How the biaxial strain in the (100) plane sets the mean nearest-neighbour distance of SiGeO4 (Cmmm)

The aim here is to find the biaxial strain in the (100) plane at which SiGeO4 (Cmmm) has a mean nearest-neighbour distance of 1.8134 Å, to within 0.0010 Å, using PBEsol in VASP 6.6.1. We can run calculations at -2, -1, 0, +1 and +2 %, and at no other settings.

Our first run is at −2 % and gives 1.7941 Å. It is well established that stretching a crystal usually moves its atoms apart. With the current value too low, the sensible next choice is 0 %, and it yields 1.8093 Å.

A straight line through the last two runs reaches the target at about +0.5 %. The nearest available setting is +1 %, which gives 1.8137 Å. That is within the tolerance, so the search stops here.